The goal is to find the biaxial strain in the (0001) plane at which the in-plane stress of AlAuO2 (P6_3/mmc) comes to 1.554 GPa, give or take 0.300 GPa. The tool for this is SevenNet-0, run in SevenNet 0.13.0. The calculations could be run only at -1, -0.5, +0.5 and +1 %.

A first run at +1 % returns 2.751 GPa. A known effect guides the next step: more stretching needs more tensile stress. The value so far is too high. So the search moves to -0.5 %. That run gives -1.423 GPa. Following a straight line through the last two points leads to about +0.57 %. The nearest setting on offer is +0.5 %, and it yields 1.390 GPa. This result is close enough to the target of 1.554 GPa. The search is over after three runs.